The Fermi velocity of SiGeSn2 (P3m1) as a function of strain along [0001] under uniaxial stress

Using PBE in Quantum ESPRESSO 7.5, we search for the strain along [0001] under uniaxial stress that gives SiGeSn2 (P3m1) a Fermi velocity of 4.8 ×10⁵ m/s, within 0.1 ×10⁵ m/s. The settings available for the runs were 0, +1, +2 and +3 %, and no others.

We start at +2 %, which gives 4.5 ×10⁵ m/s. Since the value is too low and one run leaves the direction open, we add a run at 0 %, giving 4.1 ×10⁵ m/s.

Drawing a straight line through the last two results, we expect the target at about +3.5 %. The nearest setting we can use is +3 %. It gives 4.8 ×10⁵ m/s. That is close enough to the target of 4.8 ×10⁵ m/s, and the search stops after three runs.